# Finding the strain along [0001] under uniaxial stress that gives MnCdTe2 (P-3m1) the wanted Fermi velocity

Goal: find the strain along [0001] under uniaxial stress at which the Fermi velocity of MnCdTe2 (P-3m1) reaches 4.140 ×10⁵ m/s, within 0.010 ×10⁵ m/s. Calculations with LDA in CP2K answer this. Runs are possible only at -3, -2, -1 and 0 %.

Starting at -1 %: 4.030 ×10⁵ m/s. The value is below the target. A single run says nothing about direction, so 0 % is tried as well and gives 4.143 ×10⁵ m/s. The search ends with this run, as the result lies within the tolerance.